This memo records a search among 10 crystals that contain sulfur for a band gap of 1.97 eV within 0.08 eV, calculating one candidate at a time with WC in Elk. Before these calculations, all structures had been relaxed with PBEsol. The candidates and their known mean atomic mass values are as follows.

| candidate | mean atomic mass (u) |
|---|---|
| ZnHgS2 (P3m1) | 82.52 |
| HgS (P6_3mc) | 116.33 |
| NbVCS (R3m) | 46.98 |
| Hg2SeS (P-4m2) | 128.05 |
| LaSc2S4Br (P4/mmm) | 54.62 |
| MgS (wurtzite) | 28.18 |
| Ge3TeSeS (Cm) | 76.09 |
| Zn2TeS (P6_3mc) | 72.60 |
| HgPbSeS (R3m) | 129.71 |
| CdHgSeS (P3m1) | 106.01 |

Guide for crystals that contain sulfur: a higher mean atomic mass mostly means a smaller band gap, according to earlier results. First run: HgS, giving 0.00 eV. Since the value falls short of the target, NbVCS is chosen next for its lower mean atomic mass of 46.98 u. Result: 0.00 eV. To raise the value, a crystal with a lower mean atomic mass is taken: MgS, at 28.18 u. Its result is 3.30 eV. The mean atomic mass window set by the results and the search rule, 28.18 u to 46.98 u, contains no untried candidate, so the search ends without a match. The closest result was for MgS, which gave 3.30 eV.